Calculations with LDA in SIESTA locate the strain along [11-20] under uniaxial stress that brings the band gap of Al2InN3 (P3m1) to 1.266 eV, within 0.006 eV. Structures had previously been relaxed with PBE. The runs are restricted to 0, +1, +2 and +3 %.

Run one, at 0 %, gives 1.279 eV. A value above the target at the outermost setting leaves settings on one side only. The next, +1 %, yields 1.251 eV. The target of 1.266 eV lies between the results for the adjacent settings 0 % and +1 %, neither of which is within the tolerance. The search therefore ends without a match. The nearest result, 1.279 eV, belongs to 0 %, and linear interpolation places the target at about +0.5 %.